Which of 17 crystals of space group Pmmm has a density of states near the Fermi level of 0.49 states/eV per atom, within 0.04 states/eV per atom? The density of states near the Fermi level is calculated for one candidate at a time, with PBEsol in GPAW. For each candidate, the volume per atom had already been calculated. These values are collected in the table below.

```
candidate    volume per atom (Å³)
TiCoRuMo                     13.5
Zr2TiNbN4                    10.9
ScCrH2                       10.0
Fe2CoNi                      10.9
Zn4AuPd2Pt                   14.2
MnCoNi2                      10.8
Mn2NiPt                      13.3
CoNiIrW                      12.5
GaInNi4Sn2                   14.5
RbLaSi4                      26.0
TiPdSi2                      13.9
TiCdH3F3                     15.0
CoNiCu2                      10.9
FePd3                        14.0
Sc2ZrAs2Se2                  21.8
FePd2Pt                      14.2
FeCoPdIr                     12.7
```

Earlier results for crystals of space group Pmmm show that those with a larger volume per atom mostly have a lower density of states near the Fermi level. This was used to guide the choice of candidates.

For the first candidate, Mn2NiPt, a value of 0.61 states/eV per atom is found. With the result too high, GaInNi4Sn2 is taken next, as its volume per atom of 14.5 Å³ is larger. It gives 0.33 states/eV per atom. A straight line through the last two results puts the target at a volume per atom of about 13.8 Å³. Of the remaining candidates, TiPdSi2 comes closest (13.9 Å³), and it gives 0.48 states/eV per atom. The target of 0.49 states/eV per atom is matched within the tolerance by this crystal, and the search was closed after three runs.